## A search for a target shortest interatomic distance of Ge (I4_1/amd) by adjusting the pressure

Calculations with PBEsol in the unnamed code are used to find the pressure at which Ge (I4_1/amd) has a shortest interatomic distance of 2.567 Å, to within 0.005 Å. At settings other than -2, -1, 0, 0.3, 0.7, 1.5, 3, 5, 7.5 and 10 GPa, no runs could be done.

A first run at 0 GPa results in 2.653 Å. Up to this point the value was too high. It is known that pressure usually brings the atoms closer together, so the search moved to 0.3 GPa and obtained 2.650 Å. From a straight line through the last two runs, the target should be reached near 8.60 GPa. The run at 7.5 GPa, the nearest available setting, gives 2.586 Å. A linear estimate based on the last two runs points to about 9.64 GPa. We therefore run at 10 GPa, the closest available setting, and obtain 2.567 Å. This is within the tolerance, so the search ended after four runs.